**Steering SiSn (Cm) towards a target mean nearest-neighbour distance through the biaxial strain in the (001) plane**

We set out to find which biaxial strain in the (001) plane gives SiSn (Cm) a mean nearest-neighbour distance of 2.491 Å, within 0.001 Å, by calculating with GFN1-xTB in tblite. Only certain settings are open to the calculations here, namely -1.5, -0.75, 0, +0.75 and +1.5 %.

The first run, at -0.75 %, gives 2.481 Å. At this point the value is too low. It is well established that stretching a crystal usually moves its atoms apart, so +0.75 % is the sensible next step. It gives 2.491 Å. The result is within the tolerance, so the search finishes after two runs.